Crystals of space group R32 and the search for a wanted volume per atom

Using vdW-DF-cx in SIESTA, we calculate the volume per atom of 10 crystals of space group R32 one after the other until one reaches 11.49 Å³ within 0.50 Å³.

The following table lists the mean atomic mass of each candidate, which is known beforehand.

```
candidate  mean atomic mass (u)
LuYO3                     62.37
Ag5Sn                    109.68
Sc2H3Br3                  41.58
LaYAl2Se6                 75.56
YAlO3                     32.78
AlGaO3                    28.94
In5Sn                    115.47
Si5Sn                     43.19
AlInO3                    37.96
YScO3                     36.37
```

Among crystals of space group R32, a higher mean atomic mass mostly goes with a larger volume per atom, as earlier results show. The search uses this relation to choose its candidates.

1. We take LaYAl2Se6 first and obtain a volume per atom of 23.28 Å³.
2. This result is too high, so we turn to a crystal with a lower mean atomic mass: YAlO3, whose mean atomic mass is 32.78 u. It gives 11.47 Å³.

This is the crystal the search looks for, and the search ends after two runs.